Finding the biaxial strain in the (111) plane that gives Pd (fcc) the wanted strain normal to the plane

Question for this entry: at which biaxial strain in the (111) plane does the strain normal to the plane of Pd (fcc) come to 0.64 % (within 0.20 %)? I answer it with PBEsol runs in ABINIT. My runs have to be done at one of -1.5, -0.75, +0.75 and +1.5 %.

First setting tried: +1.5 %. Result: -1.47 %. The current value is too low, and a crystal that is stretched in a plane usually gets thinner across it. That points me to -0.75 %, which came out at 0.78 %. This is within tolerance, so the search ends after two runs. Between the runs, an interpolation puts exactly 0.64 % at about -0.610 %.